The target is a band gap of 7.214 eV for CaF2 (fluorite), with a tolerance of 0.009 eV, and the setting to be varied is the biaxial strain in the (111) plane. The calculations are done with PBEsol in Elk. For this question, the available settings are -1, 0, +1 and +2 %. Runs at any setting in between cannot be made.

The initial run is made at +1 % and gives 7.159 eV. Because the result is too low and a single run cannot reveal the direction to take, a further calculation follows at 0 %. It gives 7.218 eV. This result lies close enough to the target, so no further runs are needed.